# Which of the crystals that contain niobium has the wanted formation energy?

Using the unnamed code with PBE, we calculate the formation energy of 13 crystals that contain niobium one at a time until one comes within 0.10 eV/atom of -1.08 eV/atom.

Below we list the mean atomic mass, which is already available for all candidates.

| candidate | mean atomic mass (u) |
|---|---|
| Nb2VSn (Ama2) | 89 |
| SrNb2PbO6 (I-42m) | 58 |
| HfTa2Nb2Ge5 (R3m) | 109 |
| Ta2NbSi3C6 (P3m1) | 51 |
| Ti2Ta2NbSi5 (R3m) | 69 |
| Lu4NbGaO10 (Cc) | 64 |
| Ta3Nb2VN6 (P3) | 72 |
| Nb5Mn5Si6 (P31m) | 57 |
| Zr3NbO8 (I4/mmm) | 41 |
| Ta2NbO6 (P-3m1) | 61 |
| Sr2HfNbO6 (P4/mmm) | 54 |
| SrCaNb2O6 (Pmm2) | 41 |
| HfNbO4 (I4_1/a) | 56 |

For crystals that contain niobium, a higher mean atomic mass has mostly gone along with a higher formation energy in earlier results. That trend guides which candidate to try. First up is Sr2HfNbO6, which gives -3.03 eV/atom. Since the result is below the target, the next candidate should have a higher mean atomic mass. We pick Nb2VSn (89 u), which gives -0.11 eV/atom. A straight line through the last two results puts the target at a mean atomic mass of about 77 u. Of the remaining candidates, Ta3Nb2VN6 (72 u) comes closest, and it gives -1.11 eV/atom. So this crystal is the one sought, found in three runs.